Matching a chosen density within a set of crystals of three elements

Goal of this workflow: among 11 crystals of three elements, find one whose density is within 0.2 g/cm³ of 4.4 g/cm³. The candidates are calculated one at a time in MACE at the MACE-MPA-0 level.

Each candidate's mean atomic mass is available from the outset and is listed below.

```
candidate         structure  mean atomic mass (u)
Si3TeO8                  C2                 28.32
Cu3BiTe4               Fmm2                113.75
Si3SnO8                Immm                 27.58
ScTiN2               P4/nmm                 30.21
HfGeO3                 P4mm                 59.82
NbNiPt                 Imm2                115.56
ZrNi2Sb            P6_3/mmc                 82.59
FeCo7Ni8               Fmmm                 58.62
Co8CN                 Fm-3m                 49.75
Cr2CuS4              spinel                 42.25
EuTiO3     cubic perovskite                 49.56
```

In earlier results for crystals of three elements, the density was mostly higher where the mean atomic mass was higher. We use that to pick the next candidate. The first candidate is ZrNi2Sb, and its density comes out at 8.5 g/cm³. Above target. Going to a lower mean atomic mass, we calculate Cr2CuS4 (42.25 u) and get 4.1 g/cm³. A linear estimate from the last two results points to a mean atomic mass of roughly 45.00 u. We take EuTiO3, at 49.56 u the nearest one left, and obtain 6.7 g/cm³. The search ends here without a match. Based on the results so far and the rule that guided the search, the wanted crystal should have a mean atomic mass between 42.25 u and 49.56 u, but none of the untried candidates falls in that range. The closest result came from Cr2CuS4, at 4.1 g/cm³.